Calculations with PBE in VASP were run one candidate at a time to find which of 14 crystals of space group Fm-3m had a volume per atom of 24.1 Å³, within 1.0 Å³. The mean atomic mass of each candidate was already known and is listed below.

| candidate | mean atomic mass (u) |
|---|---|
| GaSe3 | 77 |
| NbAl6W | 55 |
| HoO3 | 53 |
| In3Cd | 114 |
| TmI4 | 135 |
| AgI6 | 124 |
| Pt3Br | 166 |
| B12Bi | 26 |
| Sr2AlPtC6N6 | 35 |
| K3CoF6 | 29 |
| Zr2PbH6 | 44 |
| Zr11Os4 | 118 |
| Sb7S | 111 |
| Zr3Si | 75 |

The choice of the next candidate followed earlier results for crystals of space group Fm-3m, in which a higher mean atomic mass was mostly accompanied by a larger volume per atom.

The first candidate was Zr3Si, whose volume per atom came out at 20.0 Å³.

Because the last result was too low, GaSe3, with a higher mean atomic mass of 77 u, was calculated next and gave 20.4 Å³.

The value fell short of the target, so the search turned to a crystal with a higher mean atomic mass, Sb7S at 111 u. The result was 26.3 Å³.

No crystal was found. The guiding rule, together with the values obtained so far, narrowed the expected mean atomic mass to the range from 77 u to 111 u, yet no candidate left untried lay within it. The nearest value came from Sb7S, which gave 26.3 Å³.